Finding a given minimum direct gap among crystals that contain silicon

Goal: a minimum direct gap of 2.879 eV, within 0.200 eV, among 11 crystals that contain silicon. Method BLYP, program Quantum ESPRESSO, one crystal per run. Geometry from a prior relaxation with PBEsol. Table of candidates with mean atomic mass, known in advance:

| candidate | structure | mean atomic mass (u) |
|---|---|---|
| Si3Ge3N8 | R3 | 30 |
| Si3Ge4 | R3m | 54 |
| Li2CdSiO4 | C2/m | 27 |
| Mg2SiO4 | spinel | 20 |
| Hf2SiGe3N8 | Cm | 51 |
| Si2SnO6 | C222 | 30 |
| HfSi2O6 | C222 | 37 |
| TiSiSn2O8 | P-1 | 37 |
| SiGe3Sn2N8 | Cm | 43 |
| FeSi | P2_13 | 42 |
| NiSi3P4 | I-42m | 33 |

Guide for the search: in earlier results for crystals that contain silicon, minimum direct gap mostly falls as mean atomic mass rises, a higher mean atomic mass going with a smaller minimum direct gap.

1. Began with Mg2SiO4, which gives 5.316 eV.
2. Above target, so higher mean atomic mass next: NiSi3P4, mean atomic mass 33 u, gives 0.577 eV.
3. Linear estimate puts the mean atomic mass at about 27 u, so Li2CdSiO4 (27 u) is next. It gives 2.878 eV.

This crystal fits. No further candidates checked.